The runs below search 10 films that contain tellurium for one with an electron affinity of 3.2 eV, within 0.1 eV. Candidates are taken in turn, and each is calculated with r2SCAN+rVV10 in VASP. Structural relaxation was done in a separate, earlier step with PBE, and the values here were computed on the resulting structures.

Earlier calculations give the band gap of each candidate, and these values are listed in the following table.

\begin{tabular}{lrrr}
\hline
candidate & crystal structure & film & band gap (eV) \\
\hline
CdTe(10-10) & wurtzite & 8.1 Å & 1.72 \\
Pb5TeS4(110) & C2/m & 8.2 Å & 1.39 \\
Ge2Sb2Te5(010) & Cm & 12.2 Å & 0.58 \\
Zn4TeSe2S(11-20) & P3m1 & 10.2 Å & 2.01 \\
GeSnTeSe(11-20) & R3m & 19.1 Å & 0.62 \\
PbTe(001) & rock salt & 13.1 Å & 1.40 \\
BaTe(110) & rock salt & 12.5 Å & 1.51 \\
MgZnTe2(11-20) & P3m1 & 8.9 Å & 2.69 \\
Mg2BeCd2Te5(11-20) & R3m & 4.5 Å & 2.88 \\
Tl2CdSnTe4(100) & I-42m & 4.3 Å & 0.87 \\
\hline
\end{tabular}

In earlier results for films that contain tellurium, a smaller electron affinity mostly appears together with a larger band gap, and the search used this relation to decide which candidates to calculate. The search begins with CdTe(10-10), and the calculation gives 3.9 eV. To bring the value down, the search turns to MgZnTe2(11-20), which has a larger band gap of 2.69 eV. Its result is 3.2 eV. With this the search ended, since this crystal meets the target of 3.2 eV, after two runs in total.